Among 12 films that contain gallium, we look for one with an ionisation energy of 5.19 eV, within 0.07 eV, calculating the ionisation energy with r2SCAN in VASP for one candidate at a time. We used structures that had previously been relaxed with PBEsol.

Earlier calculations give the band gap for every candidate, as summarised in the following table.

```
candidate        crystal structure                     film  band gap (eV)
Sc2GaN3(010)                  Immm                    6.7 Å          1.373
Al4GaSb5(11-20)                R3m                    8.7 Å          0.878
AlGa2Sb3(010)                 Imm2                   19.5 Å          0.722
GaIn4Sb5(100)                 Imm2                    6.8 Å          0.300
GaInAs2(100)                     –  12 Å, As at the surface          1.299
AgGaS2(110)                  I-42d                    4.0 Å          2.903
Al2GaAs3(100)                I-4m2                    8.0 Å          1.377
Al5Ga2N7(110)                    –  11 Å, Ga at the surface          2.885
GaP(110)               zinc blende                    9.6 Å          1.192
Ga2AsN(11-20)                 P3m1                    7.1 Å          0.851
AlGaInSb3(010)                  Cm                    6.6 Å          0.231
GaNO4(100)                     I-4                    9.1 Å          3.520
```

Earlier work on films that contain gallium shows that their band gap and ionisation energy mostly rise together: a larger band gap tends to mean a higher ionisation energy. This informs our choice.

The search starts with GaP(110), which gives 5.56 eV.

This is too high, so we turn to a crystal with a smaller band gap: Ga2AsN(11-20), whose band gap is 0.851 eV. It gives 5.14 eV.

That result lies within the tolerance, which makes this crystal the one sought. The search took two runs in total.